Which share of Sb replaced by As gives ScSb (rock salt) a Young's modulus of 124.7 GPa, to within 2.0 GPa? We find out by calculating with PBEsol in VASP 6.6.1. The runs are limited to 0, 25, 50, 75 and 100 %, and nothing in between.

At 25 %, our first calculation gives 102.4 GPa. That lands below the target. To see which way to go, we run a second time at 0 % and get 96.2 GPa. We went the wrong way, so the next run is at 50 %, on the other side. It gives 113.9 GPa. If we draw a straight line through the last two points, it reaches the target near 81 %. We run the closest available setting, 75 %, and get 125.1 GPa. This one lands close enough to 124.7 GPa, inside the tolerance, and the search ends.